## The share of Zr replaced by Nb needed for a given lattice parameter c of Zr3Mn8Al (P3m1)

The aim is a lattice parameter c of 7.9474 Å for Zr3Mn8Al (P3m1), within 0.0100 Å, by changing the share of Zr replaced by Nb. Each setting was calculated with PBE, using VASP. Keep in mind that we can only run the calculations at 0, 33.3, 66.7 and 100 %, so the answer has to be one of those settings.

I started at 0 %, which gives 8.0684 Å.

Starting at an extreme setting has a useful consequence here: the value was too high, so every remaining candidate lies on the same side. The next run used 66.7 % and returned 7.9440 Å. This result is within the tolerance, which ends the search.